### Crystals of space group R-3m screened for a given maximum zone-centre phonon frequency without LO shift

The question was which of 11 crystals of space group R-3m would give a maximum zone-centre phonon frequency without LO shift of 516.53 cm⁻¹, with a tolerance of 20.00 cm⁻¹. Candidates were calculated one after the other with PET-MAD-S 1.6 in UPET 0.3.1.

The table below gives the volume per atom for each candidate, taken from calculations made earlier.

```
candidate  volume per atom (Å³)
TiTaSi2                   16.47
AlCu2Ag                   13.55
Ca6As3P                   31.79
ZrMoN2                    11.05
Sr2AsBr                   33.03
Sc3In2N5                  11.78
Zr2Hf2PC3                 14.10
Sc2Nb2CN3                 11.32
LiSn2As2                  23.54
Y2In5N7                   13.09
NaInF4                    12.69
```

For crystals of space group R-3m, earlier results had shown that the volume per atom and the maximum zone-centre phonon frequency without LO shift mostly moved in opposite directions, with a larger volume per atom giving a lower maximum zone-centre phonon frequency without LO shift. We relied on this when choosing.

1. AlCu2Ag was taken first, and its maximum zone-centre phonon frequency without LO shift came out at 297.52 cm⁻¹.
2. With the result too low, we chose ZrMoN2, whose volume per atom of 11.05 Å³ was smaller. Its calculation gave 530.12 cm⁻¹.

That result matched 516.53 cm⁻¹ within the tolerance, so the search stopped after two runs.